For Ru (hcp), the share of Ru replaced by Pt is sought at which the lattice parameter c equals 4.6878 Å within 0.0200 Å. All runs use PBEsol in GPAW 26.7.0. Runs exist for 0, 25, 50, 75 and 100 % only.

At 0 %, the starting point, the result is 4.2445 Å.
Too low a value at the very first setting, which lies at one end of the range, leaves settings on one side only. Of these, 50 % is tried next and gives 4.4325 Å.
Moving further in the same direction, to 75 %, gives 4.5335 Å.
The direction was right but the step too small. At 100 %, further on, the result is 4.7018 Å.
The search is complete after four runs, since the result lies within the tolerance.